**Locating a crystal with a chosen mean nearest-neighbour distance among crystals of space group P3m1 that contain sulfur**

We searched 11 crystals of space group P3m1 that contain sulfur for a mean nearest-neighbour distance of 2.629 Å (within 0.010 Å). The mean nearest-neighbour distance of each candidate was computed in turn with SevenNet-0 in SevenNet 0.13.0.

We start from the mean atomic mass, known in advance for all candidates:

```json
[
  {"candidate": "Cd2TeS", "mean atomic mass (u)": 96.12},
  {"candidate": "ScCuS2", "mean atomic mass (u)": 43.16},
  {"candidate": "Hg2SeS", "mean atomic mass (u)": 128.05},
  {"candidate": "ZnCdHgS3", "mean atomic mass (u)": 79.09},
  {"candidate": "CdCu3S4", "mean atomic mass (u)": 53.91},
  {"candidate": "MgHg2SeS2", "mean atomic mass (u)": 94.76},
  {"candidate": "Zn2SeS", "mean atomic mass (u)": 60.45},
  {"candidate": "MgZn2SeS2", "mean atomic mass (u)": 49.69},
  {"candidate": "MgCd2S3", "mean atomic mass (u)": 57.55},
  {"candidate": "MgCd2SeS2", "mean atomic mass (u)": 65.37},
  {"candidate": "Cd3HgSe2S2", "mean atomic mass (u)": 94.99}
]
```

In earlier results for crystals of space group P3m1 that contain sulfur, candidates with a higher mean atomic mass mostly also had a larger mean nearest-neighbour distance, so we let the mean atomic mass steer the search. For MgCd2SeS2, the first candidate, we obtain 2.553 Å. The value lies below the target, so we move to ZnCdHgS3, whose higher mean atomic mass of 79.09 u should help. It gives 2.464 Å. The result for ZnCdHgS3 moved away from the target, against the rule of thumb, so the mean atomic mass is not all that matters here. We continue the search. Since the value is too low, the next candidate should have a higher mean atomic mass. We chose Hg2SeS, with 128.05 u, and found 2.631 Å. This is close enough to 2.629 Å to satisfy the tolerance, and we take this crystal as the result.